**Matching a target minimum direct gap within crystals of space group R-3m**

The task is to find, among 14 crystals of space group R-3m, one with a minimum direct gap of 0.96 eV to within 0.10 eV. I run LDA in GPAW 26.7.0 for one candidate after another.

The mean atomic mass of all candidates is known beforehand. It is given in the following table.

| candidate | mean atomic mass (u) |
|---|---|
| CsPt2Se3 | 126.66 |
| NaTaN2 | 57.99 |
| BS | 21.44 |
| LiCoO2 | 24.47 |
| CaMgO2 | 24.10 |
| RbLuO2 | 73.11 |
| RbKSn2O3 | 58.57 |
| RbScS2 | 48.64 |
| NaBiSe2 | 97.48 |
| Cs2CdSe2O6 | 57.47 |
| YAgS2 | 65.22 |
| KBiS2 | 78.05 |
| Pb2TeSe | 155.24 |
| RbLaO2 | 64.09 |

In earlier results for crystals of space group R-3m, the minimum direct gap mostly went down when the mean atomic mass went up. This guides the search.

The search begins with KBiS2. Its minimum direct gap is 1.61 eV.

Too high, so I move to a higher mean atomic mass and pick NaBiSe2 (97.48 u). The result is 1.10 eV.

Above the target. A crystal with a higher mean atomic mass comes next, CsPt2Se3 with 126.66 u, giving 0.91 eV.

That matches the target of 0.96 eV within the tolerance, and I stop after three runs.